Among 9 crystals of space group I4_1md, one is sought whose maximum zone-centre phonon frequency without LO shift equals 304.96 cm⁻¹ within 20.00 cm⁻¹. Each candidate is calculated in turn with SevenNet-0 in SevenNet 0.13.0. The table lists each candidate together with its mean atomic mass, which is already known.

```
candidate,mean atomic mass (u)
HfVO4,48.90
YTaO4,55.64
NbAs,83.91
CrMoB2,42.39
NbN,53.46
LaInPb,153.64
Al2TeS2,49.14
FeMoB2,43.35
TaAlS4,56.03
```

Earlier results for crystals of space group I4_1md show that those with a higher mean atomic mass mostly have a lower maximum zone-centre phonon frequency without LO shift. This guides the choice of candidates. The calculation for Al2TeS2, the first candidate, gives 429.78 cm⁻¹. The result lies above the target, so the search turns to TaAlS4, whose mean atomic mass of 56.03 u is higher. Its calculated value is 408.21 cm⁻¹. From the last two results, a linear estimate puts the target at a mean atomic mass of about 89.01 u. The best match among the remaining candidates is NbAs, with 83.91 u. It gives 216.86 cm⁻¹. The interval from 56.03 u to 83.91 u is where, according to the results and the guiding rule, the mean atomic mass of the wanted crystal should lie. None of the candidates not yet computed falls inside it, and the search therefore ended without a result. Its closest approach was NbAs, at 216.86 cm⁻¹.